Matching a target elastic constant C44 within a set of crystals with the rock-salt structure

Which of 10 crystals with the rock-salt structure has an elastic constant C44 of 176.2 GPa, within 6.0 GPa? We calculate the elastic constant C44 with r2SCAN+rVV10 in VASP, one candidate at a time.

For each candidate, the volume per atom is known from earlier calculations, as shown in the table.

```
candidate  volume per atom (Å³)
TiN                         9.5
ScN                        11.4
HfN                        11.4
ZrN                        12.0
YN                         14.6
ZnO                         9.7
LiCl                       16.3
PbS                        26.1
CdSe                       22.7
ZrAs                       20.2
```

For crystals with the rock-salt structure, a larger volume per atom mostly goes with a lower elastic constant C44, according to earlier results. This helps us decide which candidate to try.

We start with CdSe. Its elastic constant C44 is 30.1 GPa.

The value is too low, so we choose TiN, which has a smaller volume per atom of 9.5 Å³. The calculation gives 179.1 GPa.

The result is within the tolerance, and this crystal is the one the search was after.